What biaxial strain in the (001) plane gives W2MoSi4Ge2 (C2) the density we are after

You wanted to know what biaxial strain in the (001) plane brings the density of W2MoSi4Ge2 (C2) to 9.604 g/cm³, give or take 0.030 g/cm³. I ran PBE calculations in GPAW to find out. Bear in mind that the only settings available for runs are -3.6, -2.4, -1.2 and 0 %.

Starting at 0 %, I obtained 9.364 g/cm³. So far the value had come out too low. As stretching a crystal usually lowers its density, the sensible next step was -2.4 %, and that run gave 9.662 g/cm³.

As the target is bracketed by the runs at -2.4 % and 0 %, I chose a point in between, -1.2 %, which gave 9.513 g/cm³. None of the available settings gets within the tolerance. The target of 9.604 g/cm³ sits between the results for -2.4 % and -1.2 %, adjacent settings, and the better of them is -2.4 % with 9.662 g/cm³. A linear interpolation suggests the target would be reached at about -1.9 %.